# A step-by-step screen of crystals that contain niobium for a wanted effective electron mass

The task is to pick out, from 13 crystals that contain niobium, one that has an effective electron mass of 0.250 mₑ within 0.060 mₑ. We calculate the effective electron mass for a single candidate at a time with PBEsol, run in VASP 6.6.1. Before we start, it helps to look at what earlier calculations tell us. The following table gives the band gap for each candidate.

| candidate | structure | band gap (eV) |
|---|---|---|
| Li2NbSbO6 | P4/mmm | 1.17 |
| K2TaNbO6 | Fm-3m | 1.77 |
| Li3NbS4 | P-43m | 2.79 |
| Ta2NbN5 | Cmc2_1 | 0.92 |
| RbCaHfNbO6 | F-43m | 2.44 |
| KNaNb2O6 | Pmm2 | 1.95 |
| Nb2Sn2Pb4O13 | Imm2 | 1.41 |
| BaSrScNbO6 | R3 | 2.92 |
| NbAlO4 | P2_12_12 | 2.27 |
| Zr2NbAlO8 | I-4 | 2.96 |
| Sr2NbBiO6 | I4/m | 2.11 |
| Ba3Nb2SnO9 | P6_3/mmc | 1.77 |
| Lu2NbVO8 | C2 | 2.61 |

Earlier results for crystals that contain niobium show that those with a larger band gap mostly have a larger effective electron mass as well, and we can use this to guide our choice.

For NbAlO4, the first candidate, the result is 1.221 mₑ. To bring the value down toward the target, we pick a crystal with a smaller band gap, namely Li2NbSbO6 with 1.17 eV. It yields 0.269 mₑ. So this is the crystal we were looking for, with a result close enough to 0.250 mₑ. The search took two runs.